# Strain along [11-20] under uniaxial stress required for a given volume per atom of TiTa8AlC6 (P-6m2)

This search looks for the strain along [11-20] under uniaxial stress that gives TiTa8AlC6 (P-6m2) a volume per atom of 12.895 Å³, allowing 0.010 Å³. All runs are done in the unnamed code with PBE. For this search, runs are limited to -3, -2, -1 and 0 %.

The first run, at 0 %, gives 13.080 Å³. With the result too high, the search turns to the side indicated by physics: stretching a crystal usually gives it more volume. Accordingly, −2 % is run next and returns 12.955 Å³. The last two runs define a straight line that meets the target at about −3.0 %. At −3 %, the nearest setting available, the result is 12.889 Å³. The value is within the tolerance. The search ends.

All runs are collected in the following table in chronological order.

| strain (%) | volume per atom (Å³) |
|---|---|
| 0 | 13.080 |
| −2 | 12.955 |
| −3 | 12.889 |